### Finding the share of Ga replaced by In at which AlGaAsP (R3m) reaches a target lattice parameter b

Target: a lattice parameter b of 3.93 Å (tolerance 0.01 Å) for AlGaAsP (R3m), to be reached by adjusting the share of Ga replaced by In. Method PBEsol, code unnamed. Only the settings 0, 33.3, 66.7 and 100 % are available for runs.

A first calculation at 66.7 % yields 4.04 Å. This is above the target. One run does not show which way to go, so a second run is made at 0 %. It gives 3.93 Å. This matches the target within tolerance. Two runs in total.